## Searching crystals of space group C2/c for a wanted band gap

Using SIESTA with WC, candidates from 12 crystals of space group C2/c are calculated one by one until the band gap matches 1.630 eV within 0.100 eV. The table below lists the mean nearest-neighbour distance of every candidate, taken from earlier calculations.

```
candidate  mean nearest-neighbour distance (Å)
LuTaO4                                   1.958
ZrSiGe                                   2.692
BaS2                                     2.479
HfSiGe                                   2.668
BaSe2                                    2.758
VPO5                                     1.622
MgZn2                                    2.735
TaPO5                                    1.657
BaC2                                     1.837
NbPO5                                    1.658
CaO2                                     1.794
LiNbO3                                   1.952
```

Earlier results for crystals of space group C2/c show that those with a larger mean nearest-neighbour distance mostly have a smaller band gap, and this guides the choice.

1. The search begins with ZrSiGe, whose band gap is 0.000 eV.
2. With the value below the target, LuTaO4 is chosen for its smaller mean nearest-neighbour distance of 1.958 Å. It yields 3.906 eV.
3. From a linear estimate based on the last two results, the target lies near a mean nearest-neighbour distance of 2.386 Å. We take BaS2 (2.479 Å) and get 1.222 eV.

The search ends here with no crystal found. The results and the guiding rule indicate that reaching the target of 1.630 eV would need a mean nearest-neighbour distance between 1.958 Å and 2.479 Å. None of the remaining candidates has a mean nearest-neighbour distance in that interval. Closest was BaS2, at 1.222 eV.